Which strain along [110] under uniaxial stress gives ZnS (zinc blende) a volume per atom of 19.558 Å³, within 0.007 Å³? Runs with WC in SIESTA are carried out until this is settled. Runs are available at -1, -0.5, 0, +0.5 and +1 % and at no other settings.

The run at 0 % serves as a starting point and gives 19.592 Å³. It is known that stretching a crystal usually gives it more volume. With the present value too high, the search therefore continues with -0.5 %, and the result is 19.556 Å³. With this value the target of 19.558 Å³ is met within the tolerance, and the search is finished.